Finding the biaxial strain in its plane that gives NbSe2 (single layer) a target film height

The task is to find the biaxial strain in its plane that gives NbSe2 (single layer) a film height of 3.438 Å, to within 0.006 Å. The runs use PBEsol in SIESTA. Calculations are available only at the following settings: -2.4, -1.2, 0, +1.2 and +2.4 %.

Starting at 0 %, the run gives 3.377 Å. This is too low, and one run does not show which way to go. A second run at -2.4 % gives 3.435 Å. The result is close enough to the target of 3.438 Å, and the search stops here.